For ZnPbTe2 (I4/mcm), the task is to find the pressure at which the density comes to 8.222 g/cm³, give or take 0.060 g/cm³. The runs were done with PBE in VASP 6.6.1. One thing to be aware of is that the setting cannot be varied freely. Runs are possible at 0, 2, 4 and 8 GPa and at no other values.

At 0 GPa, the starting point, the result is 7.558 g/cm³.
The current result is too low, and pressure raises the density. Putting those two together, the next setting to try was 4 GPa. It gave 8.216 g/cm³.
This result is within the tolerance, which ends the search.